Task: pick out, from 15 crystals that contain aluminium, one with a minimum direct gap of 4.42 eV (within 0.10 eV). The minimum direct gap comes from revTPSS runs in VASP, one crystal per run. The calculations used structures already relaxed with a different method, PBE.

For each candidate we already have the mean atomic mass:

```
candidate            mean atomic mass (u)
LuYAl2O6 (I-42m)                    41.38
Al2Ga3InP6 (Cm)                     46.98
LuSc3Al2Ga2O12 (R3)                 34.76
Al3Ga2AsP4 (R3m)                    41.92
AlCuTe2 (I-42d)                     86.43
Al4Sb3P (P-43m)                     63.02
Al2GaBN4 (P3m1)                     23.82
MgZrAl2O6 (R32)                     26.55
ZrAl2PbO6 (R32)                     44.84
LaAlO3 (I4/mcm)                     42.78
LuYAl2O6 (P-3m1)                    41.38
LaLuAl2O6 (I-42m)                   46.38
ScAl2BN4 (P3m1)                     20.72
YAl2BN4 (P3m1)                      26.21
AlGa2P3 (Imm2)                      43.23
```

Earlier results for crystals that contain aluminium show a pattern. Those with a higher mean atomic mass mostly have a smaller minimum direct gap. This guides our choice.

1. AlCuTe2 comes first. Its minimum direct gap is 1.25 eV.
2. The result is below the target. We move to LuYAl2O6 (I-42m), with a lower mean atomic mass of 41.38 u. Its result is 3.83 eV.
3. A straight line through the last two results puts the target at a mean atomic mass of about 31.08 u. Of the candidates left, LuSc3Al2Ga2O12 comes nearest, at 34.76 u, and it gave 4.48 eV.

This is the crystal we were looking for.